Using PBEsol in Quantum ESPRESSO 7.5, I looked for the strain along [001] under uniaxial stress that brings the mean nearest-neighbour distance of AlP (zinc blende) to 2.3672 Å, to within 0.0006 Å. Keep in mind that we can run it at -1.5, 0, +1.5 and +3 %, and at no other setting.

The first run was at -1.5 %, with a result of 2.3639 Å.

The value so far is too low. Since stretching a crystal usually moves its atoms apart, the next setting belongs on the side that corrects this, so I tried 0 %, which gives 2.3675 Å.

That meets the target within the tolerance, so there was no need to go further. In all, the search used two runs.

An interpolation between the runs suggests that exactly 2.3672 Å would be reached near -0.13 %.